## Tuning the minimum direct gap of GeSnO4 (Pmn2_1) by biaxial strain in the (001) plane

Target: a minimum direct gap of 0.68 eV for GeSnO4 (Pmn2_1), to within 0.02 eV. Variable: biaxial strain in the (001) plane. Calculations: PBE, GPAW. Calculations are available only at -2.4, -1.6, -0.8 and 0 %.

The search begins at -2.4 % with a result of 1.05 eV. The value from the first run, taken at the outermost setting, was too high. This left one side of the range open, and -0.8 % was tried next, with the result 0.78 eV. The straight line through the previous two results meets the target at roughly -0.21 %, so the next run is at 0 %, the closest setting available. It gives 0.68 eV. The deviation from the target 0.68 eV is within the tolerance, so the search stops here.